**Finding the strain along [11-20] under uniaxial stress that gives AlGa2AsN2 (P3m1) a chosen density**

The strain along [11-20] under uniaxial stress is varied until the density of AlGa2AsN2 (P3m1), calculated with PBE in CP2K, lies within 0.01 g/cm³ of 4.96 g/cm³. The choice is limited to 0, +1.2, +2.4 and +3.6 %, since runs are possible only there.

The first result, at 0 %, is 5.02 g/cm³.

The value so far is too high. Since stretching a crystal usually lowers its density, the next setting is +2.4 %, which gives 4.96 g/cm³. This meets the target of 4.96 g/cm³ within the tolerance after two runs.